# Selection by band gap from crystals that contain magnesium

I ask which of 10 crystals that contain magnesium has a band gap of 2.94 eV, within 0.10 eV, and calculate the band gap for one candidate at a time with r2SCANh in VASP. Before these calculations I relaxed the crystal structures with a different method, r2SCAN. The mean atomic mass of each candidate is already known and is listed below.

| candidate | structure | mean atomic mass (u) |
|---|---|---|
| MgHfTiO5 | Amm2 | 41 |
| MgSe | zinc blende | 52 |
| MgZnO2 | Pmmn | 30 |
| Mg2HfTiO6 | Fm-3m | 37 |
| MgCo2O4 | Pmmn | 29 |
| Mg2ZnCdO4 | R-3m | 36 |
| MgSiAsP | I2_12_12_1 | 40 |
| Mg2Zn2TeS3 | P3m1 | 50 |
| MgCd3O4 | P-4m2 | 53 |
| Mg3Sb2 | P-3m1 | 63 |

I choose candidates with the help of earlier results for crystals that contain magnesium: in these, the mean atomic mass and the band gap mostly move in opposite directions, so a higher mean atomic mass points to a smaller band gap.

1. For MgCd3O4, the first candidate, the result is 1.33 eV.
2. The value falls short of the target. Next comes MgSiAsP, with a lower mean atomic mass of 40 u, and it gives 2.02 eV.
3. Too low. I therefore pick MgCo2O4, whose mean atomic mass is lower at 29 u, and obtain 2.88 eV.

With this result the crystal matches the target, and I stop.